## Search among crystals that contain tellurium for a given density of states at the Fermi level

Target for this search: a density of states at the Fermi level of 0.76 states/eV per atom, within 0.03 states/eV per atom, among 9 crystals that contain tellurium. The candidates are calculated one by one with PBEsol in GPAW.

For each candidate, the volume per atom is available from earlier work and is summarised here.

<table>
<tr><th>candidate</th><th>volume per atom (Å³)</th></tr>
<tr><td>In2TeS (R-3m)</td><td>25.1</td></tr>
<tr><td>MgCoTe2 (P-4m2)</td><td>27.4</td></tr>
<tr><td>Hg2TeS (R-3m)</td><td>23.8</td></tr>
<tr><td>Ga2TeS (R-3m)</td><td>20.8</td></tr>
<tr><td>CdTe (rock salt)</td><td>26.8</td></tr>
<tr><td>Cd4Te2SeS (P2/m)</td><td>23.8</td></tr>
<tr><td>GeTe (NiAs type)</td><td>26.0</td></tr>
<tr><td>MgNiTe2 (P-4m2)</td><td>27.3</td></tr>
<tr><td>MgFeTe2 (P-4m2)</td><td>30.1</td></tr>
</table>

In earlier work on crystals that contain tellurium, crystals with a larger volume per atom have mostly shown a higher density of states at the Fermi level. The next candidate is chosen with this in mind. First, Cd4Te2SeS was calculated, giving 0.27 states/eV per atom. The result falls short of the target. The next candidate is therefore CdTe, whose volume per atom is larger at 26.8 Å³. Its result was 0.50 states/eV per atom. The value lies below the target. The next calculation was for MgCoTe2, which has a larger volume per atom (27.4 Å³), and the result was 1.01 states/eV per atom. A linear estimate from the last two results placed the target at a volume per atom of about 27.1 Å³. The nearest candidate left was MgNiTe2 (27.3 Å³), which gave 0.74 states/eV per atom. The result matches the target of 0.76 states/eV per atom, so this is the crystal that was looked for. The search took four runs.